The task is to find the biaxial strain in the (010) plane at which GaAlN2 (Cm) has a mean nearest-neighbour distance of 1.9315 Å, within 0.0020 Å. I use PBE calculations in VASP for it. I can run the calculations at -2, -1, 0, +1 and +2 % and at no other settings.

The first run, at -1 %, gives 1.9096 Å.
So far the value comes out too low. I choose +1 % next because stretching a crystal usually moves its atoms apart, and it gives 1.9263 Å.
The linear estimate from the last two runs puts the target at about +1.6 %. At +2 %, the closest setting I can use, the value is 1.9347 Å.
Although 1.9315 Å falls between the results for the neighbouring settings +1 % and +2 %, neither of them comes within the tolerance, so the search ends without a match. Of the two, +2 % comes closest with 1.9347 Å, and interpolating linearly between them puts the target near +1.6 %.